The biaxial strain in the (001) plane needed for a given volume per atom of Al3NiAg2 (P4/mmm)

The aim is a volume per atom of 14.552 Å³ for Al3NiAg2 (P4/mmm), within 0.007 Å³, by changing the biaxial strain in the (001) plane. Each setting was calculated with PBEsol, using SIESTA 5.4.2. Since the calculations can only be done at -1.5, -0.75, 0, +0.75 and +1.5 %, the question really comes down to which of these settings gets closest.

The first run, at 0 %, gives 14.596 Å³. The current result is too high, and stretching a crystal usually gives it more volume. Putting those two together, the next setting to try was -0.75 %. It gave 14.578 Å³. Drawing a straight line through the last two results puts the target at roughly -1.83 %. The closest setting I could use is -1.5 %, and it gives 14.553 Å³. That is close enough to 14.552 Å³, so no further runs were needed.